**Finding a target electron affinity among films that contain chlorine**

10 films that contain chlorine. Looking for an electron affinity of 2.1 eV (within 0.1 eV). One calculation per candidate, PBEsol in GPAW 26.7.0. Band gap of the candidates, from earlier calculations:

| candidate | crystal structure | film | band gap (eV) |
|---|---|---|---|
| AgBiSCl2(100) | Cmcm | 8.0 Å | 1.575 |
| Sr2CN2Cl2(010) | C2/m | 6.3 Å | 3.110 |
| KNa2Cl3(010) | Immm | 14.8 Å | 4.949 |
| Li3ICl2(100) | I4/mmm | 7.8 Å | 3.276 |
| BaCSNCl(010) | P2_1/m | 11.4 Å | 3.894 |
| Zn6As3BrCl2(10-10) | P31m | 18.5 Å | 0.197 |
| ZnCl2(010) | Pna2_1 | 15.6 Å | 3.424 |
| LiInAsCl(11-20) | R3m | 8.4 Å | 1.575 |
| BaClF(100) | P4/nmm | 10.9 Å | 4.992 |
| Mg2AsCl(11-20) | R3m | 6.5 Å | 0.650 |

For films that contain chlorine, a larger band gap mostly goes with a smaller electron affinity. That is from earlier results. We use it to pick the next candidate.

1. ZnCl2(010) first. Result: 4.0 eV.
2. Over target, so larger band gap next. Candidate BaClF(100), band gap 4.992 eV. Result: 1.1 eV.
3. Linear estimate: band gap near 4.451 eV. Nearest remaining candidate is KNa2Cl3(010), at 4.949 eV. Got 1.5 eV.
4. Under target, so smaller band gap next. Candidate BaCSNCl(010), band gap 3.894 eV. Result: 1.7 eV.

Search stopped. The results so far and the search rule say the wanted crystal should have a band gap between 3.424 eV and 3.894 eV. No untried candidate falls in that range. Closest result: BaCSNCl(010), with 1.7 eV.